For Al2InP3 (P3m1) I look for the pressure that brings the minimum optical phonon frequency to 59.64 cm⁻¹, give or take 0.60 cm⁻¹, using PBE in VASP. Runs are possible at 0, 2, 4, 6 and 8 GPa only, so I have to work with those points.

Starting point: 8 GPa, giving 52.64 cm⁻¹.

The first run already sat at an end of the available settings and gave a value that is too low. Only one direction is left to try. I took 4 GPa, which gives 59.41 cm⁻¹.

That is within the tolerance, so I stop here after two runs.